**Candidates for a target density among crystals of space group Cmmm**

This section searches 14 crystals of space group Cmmm for one with a density of 3.084 g/cm³ to within 0.200 g/cm³, calculating the density of each candidate in turn with PET-OMat-S in UPET. Candidates and their known mean atomic mass:

```
candidate   mean atomic mass (u)
NbWSi2Ge2                     80
MnZn3                         63
WMoSi2Ge2                     80
TiTa2NbO8                     53
TiNb3Ru4                      91
Al3Pt                         69
HfSnSe4                      102
YSc2AlN4                      33
VWSi2Ge2                      73
NaMnF4                        26
Al4CuIr                       61
TiNi2PdSi8                    41
LaNiHgSi                     107
BaZrInSi2                     80
```

In earlier results for crystals of space group Cmmm, mean atomic mass and density mostly rise together, with a higher mean atomic mass corresponding to a higher density. Candidates are chosen accordingly.

The first candidate is TiNb3Ru4. Its density comes out as 9.675 g/cm³. Too high. Moving to a lower mean atomic mass, NaMnF4 (26 u) is calculated next and gives 3.144 g/cm³. This meets the target within the tolerance, and the search among the crystals ends here.